Volume per atom of NaAu2Br2Cl (P3m1) as a function of pressure

We look for the pressure that brings the volume per atom of NaAu2Br2Cl (P3m1) to 23.7 Å³. A deviation of 0.1 Å³ is allowed. The method is PBE, in Quantum ESPRESSO 7.5. Runs are possible only at 0, 0.5, 1 and 2 GPa.

At 2 GPa, the first run gives 23.2 Å³. At this point the value is too low. The next setting follows from a known fact: pressure lowers the volume per atom. So we take 0.5 GPa. This gives 24.1 Å³. Draw a straight line through the last two results. It meets the target near 1.17 GPa. So the next run is at 1 GPa, which gives 23.8 Å³. The value lies within the tolerance, so we stop.

The table gives every run from above, in the order of calculation.

```
pressure (GPa)  volume per atom (Å³)
2                               23.2
0.5                             24.1
1                               23.8
```